Using LAK in VASP 6.6.1, the band gap of Ga2O3 (R-3c) is calculated at several values of the biaxial strain in the (0001) plane until it comes to 3.4 eV, within 0.1 eV. All structures used here come from an earlier relaxation with r2SCAN. Only the following settings can be run: -2.4, -1.2, 0, +1.2 and +2.4 %.

We start at −1.2 % and obtain 4.1 eV.

The result lies above the target. To find the direction, a second point is calculated at 0 %. It gives 3.9 eV.

A straight line through the last two runs reaches the target at about +3.0 %. The nearest available setting is +2.4 %, which gives 3.4 eV.

With this, the target 3.4 eV is met within the tolerance. The search is complete.